Biaxial strain in the (100) plane as a means of adjusting the density of Zr5CN4 (C2/m)

Calculations with MACE-MPA-0 in MACE were used to find the biaxial strain in the (100) plane at which Zr5CN4 (C2/m) has a density of 6.766 g/cm³, within 0.010 g/cm³. Only the settings 0, +1, +2 and +3 % can be computed.

We started at +1 % and obtained 6.947 g/cm³.

So far the result is too high. It is known that stretching a crystal usually lowers its density. The search therefore moves to +3 %. There the value is 6.765 g/cm³.

This meets the tolerance. In total, the search required two runs.